Finding the biaxial strain in the (0001) plane at which Ga2BAs3 (P3m1) has a given volume per atom

The task is to find the biaxial strain in the (0001) plane at which Ga2BAs3 (P3m1) has a volume per atom of 20.238 Å³. A deviation of 0.050 Å³ is allowed. Each run is a calculation with PBE, done in GPAW. The runs can be done at -1, 0, +1 and +2 %. No other settings are possible.

At 0 %, the first calculation gives 20.593 Å³. We have a value that is too high. It is known that stretching a crystal usually gives it more volume. This points to -1 % as the next setting. That run gives 20.266 Å³. The result lies within the tolerance. We are done after two runs.